## Dependence of the volume per atom of Mg2Zn2CdO5 (R3m) on the biaxial strain in the (10-10) plane

Calculations with PET-OMAD-S, performed in UPET 0.3.1, are used to find the biaxial strain in the (10-10) plane at which Mg2Zn2CdO5 (R3m) has a volume per atom of 12.65 Å³, allowing a deviation of 0.01 Å³. Calculations are available only at the settings 0, +0.75, +1.5 and +2.25 %.

Starting at +2.25 %, the calculation produces 12.90 Å³. The value so far is too high. Since stretching a crystal usually gives it more volume, the next run used +0.75 %, which gave 12.73 Å³. A straight line fitted to the previous two runs crosses the target at about +0.04 %. The next calculation uses the closest available setting, 0 %, and yields 12.65 Å³. That result is within the tolerance, and the search is complete after three runs.